**A wanted density within a set of crystals of space group Immm that contain sulfur**

Using MACE 0.3.16 with MACE-MPA-0, we calculate the density of one candidate at a time until one of the 11 crystals of space group Immm that contain sulfur comes within 0.20 g/cm³ of 3.73 g/cm³.

The table below lists the mean atomic mass of each candidate, which is already known.

```
candidate,mean atomic mass (u)
ZrTiGe2S8,45
Ti3VS8,38
TiV3S8,38
Cd5SeS4,77
ZrHfS3O,64
Ge3SeS2,60
Au8S,179
Pb3SeS2,127
SnPb2Se2S,121
TaNbV2S8,53
Hf2SN2,83
```

Earlier results for crystals of space group Immm that contain sulfur suggest a trend: a higher mean atomic mass usually comes with a higher density. The choice of candidates follows this trend. The first candidate is Cd5SeS4, and its density comes out as 5.96 g/cm³. Too high. We therefore choose ZrTiGe2S8, with a lower mean atomic mass of 45 u, and obtain 3.64 g/cm³. That is within the tolerance, so this crystal is the one we wanted.